We seek the pressure at which the density of Zr3WMo2N6 (P3m1) equals 9.64 g/cm³ to within 0.03 g/cm³. The calculations use r2SCAN as implemented in VASP. Runs are limited to 0, 5, 10, 15 and 20 GPa, and no intermediate settings are available.

At 15 GPa, the starting point, the result is 9.50 g/cm³.

Physically, pressure raises the density. As the value so far is too low, the next run was made with 20 GPa, which yields 9.64 g/cm³.

The result is within the tolerance of the target value, so no further runs are needed.